Which of 14 films with (010) faces that contain tin has a work function of 4.26 eV? A deviation of up to 0.03 eV is accepted. The work function is computed with PBEsol in VASP, for one crystal after another. Earlier calculations provide the starting data. The table lists the mean nearest-neighbour distance for each candidate.

\begin{tabular}{lrrr}
\hline
candidate & crystal structure & film & mean nearest-neighbour distance (Å) \\
\hline
Hf2SiSn(010) & P2\_1/m & 7.8 Å & 2.6432 \\
SiGeSn2(010) & Fmm2 & 5.3 Å & 2.6086 \\
InAg4AuSn2(010) & – & 10 Å, Au at the surface & 2.7753 \\
NiCu2Sn(010) & P2\_1/m & 8.6 Å & 2.5508 \\
CaSn(010) & Cmcm & 17.2 Å & 3.0783 \\
In2AuSn2(010) & Fmm2 & 4.9 Å & 2.9665 \\
GeSnSb2Te5(010) & Cm & 9.1 Å & 2.8617 \\
CuAuSn8(010) & C222 & 11.6 Å & 2.7355 \\
AuPdSn4Sb4(010) & – & 12 Å, Sb at the surface & 2.7756 \\
Si3Sn2C(010) & Imm2 & 5.9 Å & 2.2039 \\
InSn(010) & C2/m & 8.2 Å & 3.1720 \\
AlInAg4Sn2(010) & – & 10 Å, Al at the surface & 2.7681 \\
InAg2Sn(010) & P2\_1/m & 4.9 Å & 2.8634 \\
Ag3SnP7(010) & P2\_1/m & 5.5 Å & 2.2799 \\
\hline
\end{tabular}

Earlier results for films with (010) faces that contain tin show that those with a larger mean nearest-neighbour distance mostly have a smaller work function. This guides the choice of candidates.

The search starts with AlInAg4Sn2(010). The result is 4.36 eV. This result is too high. The next candidate therefore has a larger mean nearest-neighbour distance. It is InAg4AuSn2(010), with a mean nearest-neighbour distance of 2.7753 Å. Its result is 4.44 eV. The rule of thumb fails for InAg4AuSn2(010), whose result moved away from the target. This shows that the mean nearest-neighbour distance does not explain everything. The search proceeds. Since the value is too high, the next crystal needs a larger mean nearest-neighbour distance. GeSnSb2Te5(010) has a mean nearest-neighbour distance of 2.8617 Å. Its calculated value is 4.50 eV. GeSnSb2Te5(010) breaks the expected tendency. Its result is further from the target than before. The mean nearest-neighbour distance is therefore not the only factor. Since the value is too high, the next crystal needs a larger mean nearest-neighbour distance. In2AuSn2(010) has a mean nearest-neighbour distance of 2.9665 Å. Its calculated value is 4.25 eV. The target of 4.26 eV is met by this crystal. The search stops after four runs.